Out of 13 crystals of space group Cmc2_1 that contain selenium, one with a band gap of 1.10 eV is wanted, within 0.09 eV. The band gap of each candidate is calculated separately, with PBEsol in the unnamed code.

The following table gives the volume per atom of the candidates, based on earlier calculations.

| candidate | volume per atom (Å³) |
|---|---|
| CdHg2Se2S | 27.399 |
| Zn2CdSeS2 | 21.854 |
| Cd3TeSe2 | 30.016 |
| K2Se3 | 29.167 |
| MgPb2Se2S | 26.393 |
| K2SeS2 | 26.532 |
| Ag2SiSe3 | 23.912 |
| Mg2ZnSe2S | 23.619 |
| MgZn2Se2S | 22.459 |
| MgCd2Se3 | 27.455 |
| CdHg2SeS2 | 26.245 |
| MnSe | 23.079 |
| Mg2CdSeS2 | 24.324 |

For crystals of space group Cmc2_1 that contain selenium, earlier results indicate that the band gap is mostly smaller where the volume per atom is larger. The choice of candidates follows this trend. A first calculation for Mg2ZnSe2S gives a band gap of 2.36 eV. That is too high. A candidate with a larger volume per atom is needed, so MgCd2Se3 (27.455 Å³) comes next and gives 1.15 eV. With this result, the search for a crystal near 1.10 eV is complete.